# A target mean nearest-neighbour distance for Si5Ge6Sn (Pm) and the shear strain between [010] and [100] that yields it

Which shear strain between [010] and [100] gives Si5Ge6Sn (Pm) a mean nearest-neighbour distance of 2.432 Å? A result within 0.001 Å counts as a hit. Runs are made with PBE in CP2K. The runs are limited to 0, +1.8, +3.6 and +5.4 %.

We begin with 0 %. This gives 2.441 Å. The first run sits at one end of the available settings. Its value is too high. Settings on one side remain to be tried. Next comes +1.8 %, with a result of 2.440 Å. The step went in the right direction. It was not large enough. At +5.4 % we get 2.432 Å. The result agrees with 2.432 Å within the tolerance. The search ends after three runs.